We search for the share of Se replaced by S that gives CdSe (zinc blende) a bulk modulus of 53.0 GPa within 0.2 GPa. The bulk modulus is calculated with PBE in SIESTA. Only the settings 0, 25, 50, 75 and 100 % are available for calculation.

The search starts at 100 %, which gives 53.7 GPa.

At the starting setting, which lies at one end of the range, the value came out too high. All remaining candidates lie on one side of this setting. Of these, 50 % was run next. Its result is 50.1 GPa.

The target is bracketed by the runs at 50 % and 100 %. The run at 75 % yields 52.5 GPa.

The settings 75 % and 100 % are neighbours among those available. The target of 53.0 GPa lies between their results. Neither result is within the tolerance. The closer one comes from 75 %, with 52.5 GPa. A straight line between the two results reaches the target at about 85 %.